# Tuning the share of Cl replaced by Br to reach a chosen density in TiCl4 (C2/c)

Take TiCl4 (C2/c). We change its share of Cl replaced by Br until the density is 3.46 g/cm³, within 0.08 g/cm³. The calculations are PBE+D3(BJ), done in VASP. There are runs at 0, 25, 50, 75 and 100 %. Those are the only settings we can use.

First try: 100 %. That gives 4.20 g/cm³. With the extreme setting yielding an excessive value in the first run, the remaining candidates all lie on a single side. The subsequent calculation at 50 % returns 3.42 g/cm³. That result falls inside the tolerance. The search ends here, with two runs in total.